Among 10 crystals that contain lithium, I am looking for one with a formation energy of −2.101 eV/atom, within 0.080 eV/atom. I calculate the formation energy one candidate at a time with PBEsol in Quantum ESPRESSO 7.5.

The table below gives the mean nearest-neighbour distance of each candidate, as known from earlier calculations.

| candidate | mean nearest-neighbour distance (Å) |
|---|---|
| Ba3LiN (P6_3/mmc) | 2.96 |
| LiZn3SbO6 (R-3c) | 1.98 |
| Li2NbSbO6 (R-3) | 1.97 |
| Li2InNi (F-43m) | 2.65 |
| SrLi2TaNbO7 (I4mm) | 2.03 |
| Li3OF (Pm-3m) | 1.98 |
| Ba2LiBrO6 (Fm-3m) | 2.07 |
| Li2AgCl3 (Immm) | 2.54 |
| Li2AgPSe4 (I-42m) | 2.34 |
| LiAlPCl (P6_3mc) | 2.33 |

Among crystals that contain lithium, earlier results show that a larger mean nearest-neighbour distance mostly goes with a higher formation energy. I let this guide which candidate to try. The first calculation, for LiZn3SbO6, gives −1.430 eV/atom. The value is above the target. I therefore chose Li2NbSbO6, with its smaller mean nearest-neighbour distance of 1.97 Å, and got −2.170 eV/atom. This is the crystal I was looking for, so the search ends after two runs.